The biaxial strain in the (0001) plane at which the density of CoRh (R-3m) reaches 10.1 g/cm³, within 0.1 g/cm³, was determined from PBE calculations performed with VASP. Runs can be performed only at the settings -3, -1.5, 0, +1.5 and +3 %, and no intermediate values are accessible.

The search was started at +1.5 %, where 10.3 g/cm³ was found. The value obtained so far was too high. Since stretching a crystal usually lowers its density, the search moved to +3 %, which gave 10.1 g/cm³. Agreement within the tolerance was thereby reached after two runs, and the search was ended.